## The density of HfO2 (Pca2_1) as a function of biaxial strain in the (001) plane

Using UPET with PET-OMAD-S, we search for the biaxial strain in the (001) plane giving HfO2 (Pca2_1) a density of 11.18 g/cm³, within 0.03 g/cm³. We can run at -3.6, -2.4, -1.2 and 0 % only.

The first run, at -1.2 %, gives 10.84 g/cm³.

It is known that stretching a crystal usually lowers its density. As the current value is too low, the search moves to -2.4 % and obtains 11.02 g/cm³.

From a straight line through the two latest results, the target should lie near -3.5 %. The closest setting, -3.6 %, gives 11.19 g/cm³.

This lies within the tolerance of the target, so the search ends after three runs.